This search concerned the share of Te replaced by S needed for GeTe (single layer) to reach an ionisation energy of 4.515 eV, within 0.020 eV. The ionisation energy was calculated with PW91, using GPAW. Only the settings 0, 16.7, 50, 83.3 and 100 % were available for the runs.

At 83.3 %, the first run gave 4.570 eV. The value was too high. Since one run alone did not show which way to go, a second run followed at 100 %, giving 5.126 eV.

The result had moved away from the target, and the next run, at 16.7 % on the other side, gave 4.381 eV. The target lay between the results at 16.7 % and 83.3 %, so the next run was made at 50 %, which gave 4.519 eV. Since this fell within the tolerance, the search stopped after four runs.